Calculations with r2SCAN in GPAW 26.7.0 were used to find the biaxial strain in the (001) plane at which CdPb3S4 (Pmmm) attains a minimum direct gap of 0.413 eV, within 0.005 eV. Calculations can be performed only at the following settings: -1, 0, +1 and +2 %.

At 0 %, the first calculation yielded 0.451 eV.

The result exceeds the target. Since one run cannot indicate the direction, a further run was made at −1 %, which yielded 0.416 eV.

The search was concluded at −1 %, where 0.416 eV meets the target, after two runs.